## Adjusting pressure to reach a set mean nearest-neighbour distance for Re (hcp)

This report covers a search for the pressure that gives Re (hcp) a mean nearest-neighbour distance of 2.7123 Å within 0.0010 Å, based on PBEsol calculations in GPAW 26.7.0. Runs can only be made at the following settings: 0, 2.5, 5, 7.5 and 10 GPa.

The initial calculation is made at 0 GPa and returns 2.7295 Å. The result so far is too high, and pressure usually brings the atoms closer together. On that basis the search continues with 5 GPa, which returns 2.7182 Å. A straight line through the two latest points meets the target near 7.6 GPa, so 7.5 GPa is chosen. Result: 2.7128 Å. This agrees with the target within tolerance, which ends the search.